At which pressure does the density of Cu2O (Pn-3m) reach 6.249 g/cm³, within 0.020 g/cm³? We answer this with a series of PBE calculations in GPAW 26.7.0. Runs were possible at 0, 2.5, 5 and 7.5 GPa and at no other settings, which limits the question to these points.

The first run, at 5 GPa, gives 6.130 g/cm³.

The value so far was too low. Because pressure raises the density, the next run used 7.5 GPa, which gave 6.240 g/cm³. The result falls within the tolerance, which ends the search after two runs.